The question is at which thickness of a film with (11-20) faces the mean nearest-neighbour distance of Nb3CN2 (P-6m2) reaches 2.1517 Å, within 0.0020 Å. Calculations with PBE in the unnamed code answer it. Values can be obtained at 4.5, 6, 7.5 and 9 Å, but not in between.

Starting at 4.5 Å, the value is 2.1057 Å.

The opening run used the extreme setting at one end. Its result was too low. So the search moves inward to 6 Å. This gives 2.1114 Å.

The value moved toward the target but did not reach it. So the next run is at 7.5 Å, further along. It gives 2.1395 Å.

The direction was right, but the step was too small. A run further on, at 9 Å, gives 2.1513 Å.

This is within the tolerance. The search ends here.